The aim is to find the share of Zn replaced by Mg at which the lattice parameter a of Zn2SiGeN4 (P2_1) reaches 5.429 Å, within 0.004 Å. This is determined by calculations with PET-OMat-S in UPET. Of all conceivable settings, runs are possible only at 0, 25, 50, 75 and 100 %.

An initial calculation at 25 % resulted in 5.401 Å. A value below the target was obtained, and one run alone gives no direction, so 50 % was tried next, with the result 5.412 Å.

A linear estimate from the last two results places the target near 89 %. The closest available setting is 100 %, which gave 5.437 Å. From a straight line through the last two points, the target is expected at approximately 84 %, so the nearest available setting, 75 %, was used next, giving 5.419 Å. Neither 75 % nor 100 % gives a result within the tolerance of the target, although 5.429 Å lies between the two. No further settings are available between them. The best result is 5.437 Å, obtained with 100 %, and the target corresponds to about 89 % on a straight line between the two results.

The runs are summarised below in chronological order.

| share replaced (%) | a (Å) |
|---|---|
| 25 | 5.401 |
| 50 | 5.412 |
| 100 | 5.437 |
| 75 | 5.419 |